For Fe3CoNiPt (P3m1), I look for the biaxial strain in the (0001) plane that brings the maximum atomic spin moment to 2.41 μB, with a tolerance of 0.01 μB. Each run is an LDA calculation in the unnamed code. I can only run the calculation at the following settings: -2.25, -1.5, -0.75 and 0 %.

I start with a run at -2.25 % and obtain 2.36 μB. My first run used a setting at the end of the range, and its value came out too low. Only settings on one side remain, so I try -0.75 % next, which gives 2.46 μB. A straight line through the last two runs reaches the target at about -1.50 %. The nearest setting available is -1.5 %, which gives 2.41 μB. This result lies within the tolerance of the target value, so no further run is needed.

To close, I list the runs described above in the table below, kept in the order in which I ran them.

| strain (%) | max. spin moment of an atom (μB) |
|---|---|
| -2.25 | 2.36 |
| -0.75 | 2.46 |
| -1.5 | 2.41 |